### Volume per atom of TaNbC2 (R-3m) as a function of biaxial strain in the (0001) plane

PET-OMat-S calculations in UPET locate the biaxial strain in the (0001) plane that gives TaNbC2 (R-3m) a volume per atom of 11.229 Å³, within 0.010 Å³. The available runs cover -1.5, -1, -0.5 and 0 % and no settings in between.

The search begins at −0.5 %, which gives 11.270 Å³. The current result is too high, and stretching a crystal usually gives it more volume. The search therefore tries −1.5 % next and obtains 11.138 Å³. A linear estimate from the last two results points to roughly −0.81 %, so the next run goes to −1 %, the closest available setting, and returns 11.205 Å³. No setting meets the tolerance. The target of 11.229 Å³ lies between the results for the neighbouring settings −1 % and −0.5 %, but neither result comes close enough. The nearer one is −1 %, with 11.205 Å³, and a straight line between the two results reaches the target at about −0.82 %.